Out of 15 crystals of two elements, which one has a refractive index of 3.121 within 0.060? Candidates are calculated one at a time with r2SCAN+D3(BJ)-ATM in the unnamed code to answer this.

Earlier calculations already give the band gap for every candidate, as listed here:

\begin{tabular}{lrr}
\hline
candidate & structure & band gap (eV) \\
\hline
MoS2 & P6\_3/mmc & 1.1 \\
Ga2S3 & Cc & 2.4 \\
CaTe & rock salt & 1.9 \\
HfO2 & P2\_1/c & 4.6 \\
BSb & zinc blende & 0.8 \\
Nb2O5 & C2/m & 2.7 \\
SnO2 & I-42d & 2.9 \\
SnS2 & P4\_2/nmc & 1.4 \\
BaO2 & I4/mmm & 2.7 \\
NaI & rock salt & 4.5 \\
MgS & P6\_3mc & 4.2 \\
HfS2 & P2\_1/c & 1.2 \\
CaC2 & C2/m & 2.6 \\
TeO3 & R-3c & 2.0 \\
HgO & P3\_221 & 1.7 \\
\hline
\end{tabular}

Earlier results for crystals of two elements show that those with a larger band gap mostly have a lower refractive index, which helps guide the choice of the next candidate. For the first candidate, SnO2, the calculated refractive index is 1.675. The value falls short, so the next choice is BSb, whose band gap of 0.8 eV is smaller. Its result is 3.277. A straight line through the last two results puts the target at a band gap of about 1.0 eV. Of the remaining candidates, MoS2 comes closest at 1.1 eV, and it gives 3.411. For MoS2 the value went the wrong way despite the rule of thumb, which shows that the band gap alone does not decide the outcome. Even so, the search goes on. As the result lies above the target, the search continues with CaTe, where the band gap is larger at 1.9 eV, and obtains 2.437. A linear estimate from the last two results points to a band gap of roughly 1.3 eV. The nearest remaining crystal is SnS2 (1.4 eV), and its result is 2.390. This is a step away from the target for SnS2, which the rule of thumb did not predict, so the band gap is not the whole story. The search continues with the remaining candidates. As the result lies below the target, the search continues with HfS2, where the band gap is smaller at 1.2 eV, and obtains 3.093. Since this meets the target value 3.121, the search is finished.